Target for TiC (rock salt): a volume per atom of 10.11 Å³, within 0.03 Å³. I vary the biaxial strain in the plane normal to [001] and calculate each setting with PBE in the unnamed plane-wave code. I can only run the calculations at -3, -2.5, -2, -1.5, -1, -0.5, 0, +0.5, +1, +1.5, +2.5 and +3 %.

Run 1, at 0 %, gives 10.17 Å³. The last result is too high, and stretching a crystal usually gives it more volume. I therefore chose -1 % as the next setting. Result: 10.02 Å³. A straight line through the last two runs reaches the target at about -0.40 %. The nearest available setting is -0.5 %, which gives 10.09 Å³. The result matches the target of 10.11 Å³ closely enough, so I end the search.

Below is each run from the steps above, kept in the order I carried them out.

```json
[
  {"strain (%)": 0, "volume per atom (Å³)": 10.17},
  {"strain (%)": -1, "volume per atom (Å³)": 10.02},
  {"strain (%)": -0.5, "volume per atom (Å³)": 10.09}
]
```